To find the pressure for which the volume per atom of NiPdGe2 (P2_1/m) is 13.98 Å³ (within 0.05 Å³), I ran a series of PBEsol calculations in the unnamed code. Only 0, 3, 6 and 12 GPa can be used as settings.

A first run at 0 GPa results in 14.50 Å³. At this point the result was too high. It is known that pressure lowers the volume per atom, so the next run used 3 GPa and gave 14.22 Å³.

A linear estimate from the last two points gives about 5.6 GPa, so I chose the nearest available setting, 6 GPa. This yields 13.98 Å³. The value is within the tolerance, so the search was complete after three runs.